Question: at which share of Mo replaced by W does the density of AlMo3 (Immm) reach 9.4 g/cm³, within 0.5 g/cm³? Calculations with r2SCAN in VASP 6.6.1 answer it. Runs are available only at 0, 33.3, 66.7 and 100 %.

Run 1 at 66.7 % gives 13.1 g/cm³. The value is above the target. With one run the direction is not known, so the second run is at 0 %. Result: 8.5 g/cm³. The target lies between the results at 0 % and 66.7 %. So the next run is at 33.3 %, between them. It gives 10.8 g/cm³. No available setting hits 9.4 g/cm³. Between 0 % and 33.3 % the result crosses the target, but both ends fall outside the tolerance. Nearest: 0 %, 8.5 g/cm³. Straight-line estimate: about 13 %.